### Finding a crystal of the right ionisation energy among films that contain tellurium

We search 13 films that contain tellurium for an ionisation energy of 6.121 eV, within 0.040 eV, calculating one candidate at a time with LDA in CP2K. The crystal structures had been relaxed beforehand with a different method, r2SCAN. Each candidate has already had its band gap calculated, and these earlier results are summarised below.

```json
[
  {"candidate": "Cd5Te4S(11-20)", "crystal structure": "R3m", "film": "9.0 Å", "band gap (eV)": 1.3},
  {"candidate": "MgCdTe2(11-20)", "crystal structure": "P3m1", "film": "6.9 Å", "band gap (eV)": 2.1},
  {"candidate": "KNaTe(001)", "crystal structure": "Pnma", "film": "13.9 Å", "band gap (eV)": 1.7},
  {"candidate": "MgZn2Te3(11-20)", "crystal structure": "P3m1", "film": "6.5 Å", "band gap (eV)": 1.8},
  {"candidate": "ZnCdHgTe3(11-20)", "crystal structure": "P3m1", "film": "9.0 Å", "band gap (eV)": 1.2},
  {"candidate": "La2SbTe3(100)", "crystal structure": "P4/nmm", "film": "8.8 Å", "band gap (eV)": 0.2},
  {"candidate": "Sc2GeTe4(100)", "crystal structure": "I-4m2", "film": "8.8 Å", "band gap (eV)": 0.6},
  {"candidate": "CdPbTeSe(11-20)", "crystal structure": "R3m", "film": "8.5 Å", "band gap (eV)": 0.9},
  {"candidate": "CdHg2Te2Se(11-20)", "crystal structure": "P3m1", "film": "9.2 Å", "band gap (eV)": 0.9},
  {"candidate": "GaTlTe2(100)", "crystal structure": "I4/mcm", "film": "4.2 Å", "band gap (eV)": 0.8},
  {"candidate": "MgTe(10-10)", "crystal structure": "wurtzite", "film": "11.9 Å", "band gap (eV)": 2.3},
  {"candidate": "Zn5TeS4(100)", "crystal structure": "I-4m2", "film": "7.8 Å", "band gap (eV)": 1.4},
  {"candidate": "Cd3Te2Se(010)", "crystal structure": "Imm2", "film": "20.2 Å", "band gap (eV)": 0.8}
]
```

Among films that contain tellurium, a larger band gap has mostly gone together with a higher ionisation energy in earlier results. This trend, which we apply only within films that contain tellurium, guides our choice.

The first candidate is CdHg2Te2Se(11-20), whose ionisation energy comes out at 5.299 eV. Since the result is below the target, we turn to a crystal with a larger band gap, namely MgZn2Te3(11-20) (1.8 eV). It gives 5.542 eV. The result is too low, so we pick MgTe(10-10), which has a larger band gap of 2.3 eV. Its calculation gives 6.118 eV. This is the crystal we were looking for, so the search ends here after three runs.